# Tuning the density of Li2Ta3MnO8 (R3m) by strain along [0001] under uniaxial stress

The question is which strain along [0001] under uniaxial stress brings the density of Li2Ta3MnO8 (R3m) to 7.401 g/cm³, within 0.006 g/cm³. It is answered with PBE in SIESTA 5.4.2. Values are available at 0, +1, +2 and +3 %. Other settings have no entries.

Run 1 is at 0 %. The result is 7.485 g/cm³. Because stretching a crystal usually lowers its density, a value that is too high calls for a move to +2 %. The run with +2 % gives 7.405 g/cm³. The result is within the tolerance, so no further run is needed.